## Finding the biaxial strain in the (001) plane that gives ZrTiTa2N4 (Pmm2) the wanted volume per atom

The aim here is to find the biaxial strain in the (001) plane at which the volume per atom of ZrTiTa2N4 (Pmm2) reaches 10.60 Å³, within 0.03 Å³. The calculations use PET-OMAD-S in UPET. Only the settings -2, -1, 0, +1 and +2 % were available for the calculations.

The search begins at 0 %, with a result of 10.48 Å³. The value so far is too low. Since stretching a crystal usually gives it more volume, the next setting should lie on the side that corrects this, so we try +1 %, which gives 10.62 Å³.

Since the result now agrees with the target within the tolerance, no further runs are needed. From interpolation between the runs, exactly 10.60 Å³ corresponds to roughly +0.86 %.